Finding the pressure at which LiF (rock salt) reaches a chosen volume per atom

Here I looked for the pressure that gives LiF (rock salt) a volume per atom of 7.5 Å³, allowing a deviation of 0.1 Å³. All runs used r2SCAN in VASP 6.6.1. Since the calculations can only be done at 0, 2.5, 5, 7.5 and 10 GPa, the question really comes down to which of these settings gets closest.

At 0 GPa, the starting point, the result is 7.9 Å³.

The current result is too high, and pressure lowers the volume per atom. Putting those two together, the next setting to try was 2.5 GPa. It gave 7.7 Å³.

Drawing a straight line through the last two results puts the target at roughly 5.0 GPa. The closest setting I could use is 5 GPa, and it gives 7.5 Å³.

This is close enough to the target of 7.5 Å³, and the search ends after three runs.